Calculations with PBEsol in GPAW are used to find the strain along [001] under uniaxial stress at which the uniaxial stress of NbWAs2P2 (Cm) comes to -6.83 GPa, within 0.70 GPa. Calculations can be run only at the settings -3, -1.5, +1.5 and +3 %, so the answer has to be taken from among these values.

The result of the first run, at +3 %, is 6.56 GPa. It is known that more stretching needs more tensile stress. As the value obtained so far is too high, the search moves to -1.5 %, and the result there is -3.16 GPa. Drawing a straight line through the two latest points puts the target at roughly -3.2 %. At -3 %, the nearest available setting, the result is -6.55 GPa. This is within the tolerance of the target, so the search ends after three runs.